Exercise: finding a target formation energy among crystals that contain gallium

In this exercise, the formation energy of 10 crystals that contain gallium is calculated one candidate at a time, using r2SCAN in VASP, until one comes within 0.03 eV/atom of −0.54 eV/atom. The following table gives the volume per atom for each candidate, as found in earlier calculations.

| candidate | structure | volume per atom (Å³) |
|---|---|---|
| Ga7Pt3 | Im-3m | 17.0 |
| ZrHf3Ga2 | Fmm2 | 19.7 |
| Al5Ga3Au4 | P-43m | 18.2 |
| AlGa2As2P | Pm | 21.9 |
| Th3AlGa2Rh3 | Amm2 | 20.4 |
| Sc2GaP3 | P-6m2 | 18.6 |
| Al2GaAsN2 | Cm | 13.9 |
| ScAl2GaN4 | P4/mmm | 9.5 |
| Ga5Sb2P3 | R3m | 23.5 |
| Ga4Sb3P | P-43m | 26.5 |

For crystals that contain gallium, previous calculations suggest that the volume per atom and the formation energy tend to rise together. We choose the next candidate on that basis.

First, Th3AlGa2Rh3 is calculated, giving a formation energy of −0.97 eV/atom. To bring the value up, we pick a crystal with a larger volume per atom: Ga5Sb2P3, at 23.5 Å³. This gives −0.32 eV/atom. From a straight line through the two most recent results, we need a volume per atom of about 22.5 Å³. AlGa2As2P, with 21.9 Å³, is the closest of the remaining candidates and gives −0.53 eV/atom. This is the crystal we were looking for, so the search stops here.